I wanted to find the biaxial strain in the (001) plane at which Ba2ZrTiO6 (Pmm2) has a mean nearest-neighbour distance of 2.160 Å (tolerance 0.001 Å), so I ran MACE 0.3.16 with MACE-MPA-0 at several settings. Runs are possible only at -2.25, -1.5, -0.75 and 0 %.

Starting at −1.5 %, I got a value of 2.144 Å. The last result was too low, and since stretching a crystal usually moves its atoms apart, −0.75 % was the sensible next setting. That run gave 2.153 Å. Following a straight line through the last two results, I expected the target near −0.17 %. So I tried 0 %, the nearest setting, and got 2.160 Å. This meets the target of 2.160 Å within the tolerance, and I ended the search after three runs.